At which biaxial strain in the (110) plane does the maximum zone-centre phonon frequency without LO shift of SrF2 (fluorite) come to 292.8 cm⁻¹, within 0.3 cm⁻¹? Calculations with PBE+D3(BJ)+SOC in SIESTA 5.4.2 are used to answer this. Calculations are available only at the following settings: -2, -1, 0, +1 and +2 %.

Starting at 0 %, the calculation returns 294.9 cm⁻¹. This is above the target, and a single run does not show which way to go, so a second run is made at -2 %. It gives 311.0 cm⁻¹. Since the result moved away from the target, the next setting, +2 %, lies on the other side. It gives 292.6 cm⁻¹. This lies within the tolerance of the target value, and the search ends here.